In this section I look for the pressure that brings the lattice parameter c of TiO2 (P4_2/nmc) to 5.1042 Å, within 0.0100 Å, with calculations done in Quantum ESPRESSO at the PBEsol+U level. Only the settings 0, 4, 8 and 16 GPa were available for the runs.

Starting at 4 GPa, the calculation returns 5.0242 Å. Physics gives a clear hint here: pressure usually shortens the lattice parameters. With the value too low, the next setting to try was 0 GPa, and it produced 5.1037 Å. This is close enough to the target of 5.1042 Å, so the search ended after two runs.